# Selecting, from crystals that contain yttrium, a crystal of given basal-plane Drude plasma energy

The aim is to identify which of 10 crystals that contain yttrium has a basal-plane Drude plasma energy of 8.13 eV, to within 0.08 eV. The basal-plane Drude plasma energy is calculated with PBEsol in the unnamed plane-wave code, one candidate at a time.

For each candidate, the volume per atom has been determined in previous calculations, as summarised in the table below.

```
candidate  structure  volume per atom (Å³)
YAgSn         P6_3mc                22.926
YNi2P2        I4/mmm                13.641
YAu2          I4/mmm                20.195
YTiGa         P4/nmm                20.947
YC2           P6/mmm                 9.655
YCu5          P6/mmm                14.274
YIr2Si2       I4/mmm                16.151
YB2           I4/mmm                14.987
YOs2Si2       I4/mmm                16.405
Y3Zn2Ag       P4/mmm                22.145
```

Earlier results for crystals that contain yttrium show that those with a larger volume per atom mostly have a lower basal-plane Drude plasma energy. This tendency guides the choice of candidates here. The calculation for YAu2, taken first, gives 4.84 eV. This value is too low, so a crystal with a smaller volume per atom is considered next: YC2, whose volume per atom is 9.655 Å³. It gives 8.12 eV. The result matches the target of 8.13 eV within the tolerance, so this crystal is identified as the one sought.